Among 13 indium-doped crystals, one with a change in volume per atom of 3.0 % is sought. The tolerance is 0.1 %. Calculations use SevenNet-0 in SevenNet 0.13.0 and cover one candidate per run.

Earlier calculations give the distance to the site's neighbours for every candidate. The table lists them.

\begin{tabular}{lrrr}
\hline
candidate & crystal structure & defect & mean distance to neighbours (Å) \\
\hline
Al3GaO6 & R3 & In-doped, cell of 40 atoms & 2.149 \\
Nb2SnC & P6\_3/mmc & In-doped, cell of 32 atoms & 3.143 \\
RhSn2 & I4/mcm & In-doped, cell of 24 atoms & 3.258 \\
TaNbAl6 & C2/m & In-doped, cell of 48 atoms & 2.905 \\
MgZnO2 & Pmn2\_1 & In-doped, cell of 32 atoms & 2.133 \\
MgCd2Se3 & Cmc2\_1 & In-doped, cell of 24 atoms & 2.676 \\
AlGa3P4 & Pmm2 & In-doped, cell of 32 atoms & 2.538 \\
PbTe & rock salt & In-doped, cell of 32 atoms & 3.242 \\
Ge & P6\_3/mmc & In-doped, cell of 32 atoms & 2.620 \\
Ti2GaCuO6 & R3 & In-doped, cell of 40 atoms & 2.171 \\
TiRuO4 & Cmmm & In-doped, cell of 24 atoms & 2.147 \\
CdTe & zinc blende & In-doped, cell of 32 atoms & 2.905 \\
Zr3Cu4Si2 & P-62m & In-doped, cell of 27 atoms & 2.596 \\
\hline
\end{tabular}

The choice of candidates relies on earlier results for indium-doped crystals. There, the change in volume per atom mostly falls as the distance to the site's neighbours rises. Those with a larger distance to the site's neighbours mostly have a smaller change in volume per atom.

In-doped RhSn2 is calculated first. It gives -0.1 %.

The result falls short. The search moves to a smaller distance to the site's neighbours. The candidate is In-doped Ti2GaCuO6, at 2.171 Å. The result is 2.5 %.

The value lies below the target. So the next candidate should have a smaller distance to the site's neighbours. In-doped MgZnO2 is chosen, at 2.133 Å. Its result is 2.9 %.

The condition is fulfilled by this crystal. No further candidates are examined.